Selection among crystals that contain indium by band gap

Among 9 crystals that contain indium we look for a crystal whose band gap is 0.829 eV to within 0.050 eV. Each candidate is calculated separately with PBE, using Quantum ESPRESSO. For each candidate, the table lists the formation energy obtained in earlier calculations.

```
candidate     structure  formation energy (eV/atom)
In8As3N5             Pm                      0.1233
LaIn3        Cu3Au type                     −0.4898
Al2In3Sb3N2        Imm2                      0.0477
In3CuAg2Au9        P3m1                     −0.0280
YSc2InN4         I4/mmm                     −1.2397
Al3InAs2N2           Pm                     −0.3901
Lu2InN3            Immm                     −1.1721
GaInBN3              Cm                     −0.1047
Ga5InAs3P3         P31m                     −0.3285
```

For crystals that contain indium, earlier results suggest that a higher formation energy usually comes with a smaller band gap, so the choice follows that trend.

The search begins with GaInBN3, and the result is 1.243 eV.

The last value is too high. Choosing a higher formation energy leads to In8As3N5, with a formation energy of 0.1233 eV/atom, which gives 0.000 eV.

A linear estimate places the target near a formation energy of −0.0288 eV/atom. The next candidate is In3CuAg2Au9 (−0.0280 eV/atom), the closest of those remaining, with a result of 0.000 eV.

In all, three runs were made, with 0.829 eV as the aim. The results and the guiding rule narrow the formation energy of the wanted crystal to the range from −0.1047 eV/atom to −0.0280 eV/atom. No candidate still untried lies in this range, so the search closes without a match. The best result was GaInBN3's, at 1.243 eV.